This search asks which pressure gives Ga3AlAs4 (Amm2) a mean nearest-neighbour distance of 2.41 Å, within 0.01 Å. The calculations are done with GFN1-xTB in tblite. Runs can be done at 0, 2, 4, 6 and 8 GPa, but not at any setting in between or beyond.

The search begins at 0 GPa, with a result of 2.46 Å. The value we have is too high, and we know that pressure usually brings the atoms closer together. That points us to 2 GPa. This run gives 2.43 Å. A straight line through the last two runs reaches the target at about 3.3 GPa. The nearest available setting is 4 GPa, which gives 2.41 Å. That meets the target of 2.41 Å. The search is complete after three runs.